### SiC (P6_3mc): the biaxial strain in the (0001) plane that gives a chosen maximum zone-centre phonon frequency without LO shift

Calculations with PET-OMat-S in UPET are used to find the biaxial strain in the (0001) plane that brings the maximum zone-centre phonon frequency without LO shift of SiC (P6_3mc) to 903 cm⁻¹, within 1 cm⁻¹. Calculations can be done at 0, +0.75, +1.5 and +2.25 % and at no other setting.

A first calculation at +0.75 % yields 892 cm⁻¹. The value is too low. Since a single run does not show the direction, a second one follows at +1.5 % and gives 883 cm⁻¹.

A straight line through the last two runs reaches the target at about -0.17 %. The nearest setting available is 0 %, which gives 903 cm⁻¹. This is within the tolerance, and the search ends.